For Cu3Au (Cu3Au type), the pressure giving a bulk modulus of 177 GPa within 3 GPa is located by calculations with PBEsol in Quantum ESPRESSO. Runs can be performed at 0, 4, 8 and 12 GPa, and at no other setting.

Run 1 is made at 12 GPa and gives 235 GPa. The first run used the extreme setting at one end of the available range, and its value was already too high. Only settings on one side of it could therefore bring the value down, and the next run used 4 GPa, which gave 195 GPa. From a straight line through the two latest runs, the target lies at about 0.4 GPa. The nearest setting available is 0 GPa. It gives 175 GPa. The result agrees with the target of 177 GPa within the tolerance, so no further runs were made.